This search concerns VO2 (rutile): which thickness of a film with (100) faces brings its mean nearest-neighbour distance to 1.8343 Å, within 0.0020 Å? Each run is a calculation with LDA in VASP. Runs can be carried out at the following settings only: 6.8, 9.1, 11.3 and 13.6 Å.

At 9.1 Å, the first calculation yields 1.8215 Å. As the value is below the target and one run cannot show the direction, the next run is at 13.6 Å. The result is 1.8338 Å. The result lies within the tolerance of the target value, so the search is complete after two runs.